At which biaxial strain in the (100) plane the volume per atom of Mg3BN3 (P4/mmm) reaches 10.605 Å³, within 0.020 Å³, is determined below by a series of r2SCAN calculations in VASP. The available runs are restricted to the settings -0.75, 0, +0.75 and +1.5 %.

The initial run is made at -0.75 % and gives 10.475 Å³.

It is known that stretching a crystal usually gives it more volume. With the present value too low, the appropriate next setting is +0.75 %, and it gives 10.755 Å³.

The last two results, joined by a straight line, reach the target at roughly -0.05 %. At 0 %, the nearest available setting, the result is 10.614 Å³.

The value is within the tolerance of the target, so the search stops here, after three runs in total.

A record of all runs, in the sequence performed, is given in the table below.

| strain (%) | volume per atom (Å³) |
|---|---|
| -0.75 | 10.475 |
| 0.75 | 10.755 |
| 0 | 10.614 |